The target was a c-axis product of resistivity and mean free path of 3.728 ×10⁻¹⁶ Ω m², within 0.008 ×10⁻¹⁶ Ω m², for Ru (hcp), to be reached by choosing the biaxial strain in the (0001) plane. The calculations were done with PBEsol in VASP 6.6.1. The settings open to the runs were limited to -3, -2, -1 and 0 %.

The search began at 0 %, which gave 3.803 ×10⁻¹⁶ Ω m². The value from the first run, made at the edge of the available settings, was too high. This left settings on one side only. -1 % came next and gave 3.724 ×10⁻¹⁶ Ω m².

Since this lay within the tolerance, the search was complete. Interpolating between the runs put exactly 3.728 ×10⁻¹⁶ Ω m² at about -0.95 %.